Target: a mean nearest-neighbour distance of 2.4986 Å ± 0.0020 Å for Al2NiPt (P2_1). The setting varied is biaxial strain in the (010) plane, and each run is a PBE calculation in CP2K. The available settings are limited to -1.6, -0.8, 0, +0.8 and +1.6 %.

Run 1 is at 0 % and gives 2.4801 Å. It is known that stretching a crystal usually moves its atoms apart. As the value at this point was too low, +0.8 % was chosen next and returned 2.4899 Å.

Drawing a straight line through the last two results puts the target near +1.51 %. At +1.6 %, the nearest setting available, the value is 2.4991 Å. The value is accepted, being within the tolerance, and the search ends.